# The biaxial strain in the (001) plane at which ScAl4InN6 (Cm) reaches a target minimum direct gap

For ScAl4InN6 (Cm), we search for the biaxial strain in the (001) plane that gives a minimum direct gap of 3.012 eV within 0.010 eV. The calculations use PBE in Quantum ESPRESSO. Only the settings -3, -1.5, 0, +1.5 and +3 % are open to calculation.

The search begins at 0 %, where the result is 2.805 eV. Since the result is too low and one run does not fix the direction, a second run follows at +3 %. It gives 2.264 eV.

From a linear estimate through the last two runs, the target lies at about -1.1 %. The closest setting we can use is -1.5 %, which gives 3.014 eV. This lies within the tolerance of the target, so the search ends.